Finding the biaxial strain in the (100) plane at which Al3BAs4 (Amm2) reaches a target band gap

Here the biaxial strain in the (100) plane is varied until the band gap of Al3BAs4 (Amm2) comes to 0.845 eV, allowing 0.006 eV either way. Each run is a GLLB-SC calculation in GPAW 26.7.0. For the structures themselves, a relaxation with PBEsol was done first, and these calculations start from it. Runs can be set up at -1.5, 0, +1.5 and +3 %, but not at any setting other than these.

I started at 0 %, which gives 0.832 eV. The value is below the target. With only one point the direction is unknown, so I tried −1.5 % next, which gives 0.846 eV. That is within tolerance of the target, so the search stops here. For reference, interpolation between the runs puts exactly 0.845 eV at about −1.39 %.